Lattice parameter c of Si7C (P3m1) as a function of pressure

For Si7C (P3m1), the pressure is sought at which the lattice parameter c equals 12.0575 Å, with a tolerance of 0.0070 Å. The values are obtained from calculations with PBEsol in Quantum ESPRESSO. The set of permitted settings comprises 0, 1.5, 3 and 6 GPa and nothing beyond these.

The first run, at 0 GPa, gives 12.2050 Å.

The result so far is too high. The relation that pressure usually shortens the lattice parameters determines the side on which the search continues, and the calculation at 1.5 GPa yields 12.1628 Å.

The last two runs, joined by a straight line, indicate the target at roughly 5.2 GPa. The closest setting that can be used is 6 GPa, where the result is 12.0556 Å.

The result is therefore close enough to the target of 12.0575 Å, and the search ends after three runs.